Looking for the share of In replaced by Ga that puts the density of In2O3 (R-3c) at 7.114 g/cm³ to within 0.030 g/cm³, using PBEsol+D3(BJ) calculations in SIESTA. The available settings are limited to 0, 25, 50, 75 and 100 %, and the answer must be sought among these.

Starting point 50 %, result 7.011 g/cm³. That is too low, and one run doesn't show which way to go, so we tried 25 % next. It gives 7.097 g/cm³. This falls within the tolerance of the target, and the search ends after two runs.